Which of 15 crystals that contain molybdenum has an elastic constant C11 of 255.12 GPa, within 9.00 GPa? The elastic constant C11 is calculated with PET-MAD-S 1.6 in UPET, one candidate at a time. The table lists the formation energy of every candidate, taken from earlier calculations.

```
candidate           formation energy (eV/atom)
Hf2Mo3C5 (R-3m)                         -0.430
Nb7Mo (Pm-3)                             0.027
Ti3Mo3C2N4 (P-3m1)                      -0.737
Hf2Mo2C3N (R3m)                         -0.721
Ta2Mo5 (I4/mmm)                         -0.133
NbW4MoC6 (P-6m2)                        -0.261
AlGaMo6 (Pm-3)                          -0.219
Ti4MoC5 (R-3m)                          -0.857
V3W2MoSi3 (I4mm)                        -0.219
Al3CuIrMo3 (P3m1)                       -0.164
Nb2Mo3N5 (P-6m2)                        -0.789
Al5Mo (P6_322)                          -0.259
TiMoN2 (P-3m1)                          -1.152
Zr3Mo3Bi2 (R32)                         -0.011
Cu5Mo (P6_322)                           0.285
```

Among crystals that contain molybdenum, a higher formation energy has mostly gone with a lower elastic constant C11 in earlier results. The search uses this as a guide.

First, Nb2Mo3N5 is calculated. Result: 438.49 GPa. This is too high, so the next candidate has a higher formation energy: Ta2Mo5, with -0.133 eV/atom. It gives 322.77 GPa. Fitting a straight line to the last two points places the target near a formation energy of 0.250 eV/atom. Cu5Mo, with 0.285 eV/atom, is nearest among those left and yields 261.25 GPa. The search ends with this crystal.